## Finding the share of Mg replaced by Cd at which SrMg2BiSb (P3m1) reaches a target band gap

At which share of Mg replaced by Cd the band gap of SrMg2BiSb (P3m1) comes to 1.2 eV, within 0.1 eV, is settled here by calculations with r2SCAN in the unnamed plane-wave code. Only the settings 0, 25, 50, 75 and 100 % were available for the runs.

With 50 % as the first setting, the result is 0.7 eV.

This is too low, and a single run does not show which way to go, so a second run is made at 75 %. It gives 0.4 eV.

From a straight line through the last two points, about 8 % should reach the target. Running at the nearest setting, 0 %, gives 1.3 eV.

Since this result is close enough to the target of 1.2 eV, the search ends.